### Finding the biaxial strain in the (001) plane that gives MnRh (CsCl type) a target volume per atom

The goal is the biaxial strain in the (001) plane that brings the volume per atom of MnRh (CsCl type) to 13.24 Å³, within 0.02 Å³. We calculate with PBEsol in GPAW. Runs exist only at the following settings: -2, -1, 0, +1 and +2 %.

At 0 %, the first calculation yields 13.45 Å³.
The current value is too high, and stretching a crystal usually gives it more volume. The search therefore continues with -2 %, where it finds 13.24 Å³.
This value falls within the tolerance of the target, so the search ends here after two runs.